Using PET-MAD-S 1.6 in UPET, the share of Ba replaced by Ca is varied until the formation energy of BaPb2 (Pnma) lies within 0.0100 eV/atom of −0.5483 eV/atom. Only the settings 0, 12.5, 50, 87.5 and 100 % were available for the runs.

The first run, at 50 %, gives −0.5149 eV/atom. The result lies above the target. To find out which way to move, the next run is made at 87.5 %, which gives −0.4461 eV/atom. Moving the wrong way, the value drifted from the target, so the search turns to 12.5 %, which gives −0.5850 eV/atom. None of the settings meets the tolerance. The results for 12.5 % and 50 %, which are neighbours, lie on either side of −0.5483 eV/atom. Closest is 50 % with −0.5149 eV/atom, and linear interpolation between the two places the target near 32 %.